A maximum zone-centre phonon frequency without LO shift of 174.2 cm⁻¹, within 30.0 cm⁻¹, is sought among 15 crystals of space group Immm. For this purpose, the candidates are calculated individually with MACE 0.3.16 at the MACE-MPA-0 level.

Earlier calculations provide the volume per atom of every candidate, as summarised in the table below.

```
candidate,volume per atom (Å³)
NaLiCu2Se2,25.91
Ga3RuC4,10.96
TaNbS5,25.22
NbCr2N3,9.46
Mg3Sn2O5,13.65
Ce2HfO6,12.68
Zr2TiO6,10.78
BiSbSe3,27.67
Sr2PdO3,15.63
NiIr2Si6,14.91
Ir3SiO8,10.37
ReW3,15.70
ReB4,8.44
Si3GeO8,8.49
BaS2,31.87
```

The choice of the next candidate was guided by earlier results for crystals of space group Immm, according to which the maximum zone-centre phonon frequency without LO shift mostly falls as the volume per atom rises.

The first candidate is NbCr2N3, for which a maximum zone-centre phonon frequency without LO shift of 482.0 cm⁻¹ is obtained.

With the result above the target, ReW3 is selected next for its larger volume per atom of 15.70 Å³. This yields 186.5 cm⁻¹.

As this value lies within the tolerance of the target, the search among the crystals was concluded with this candidate.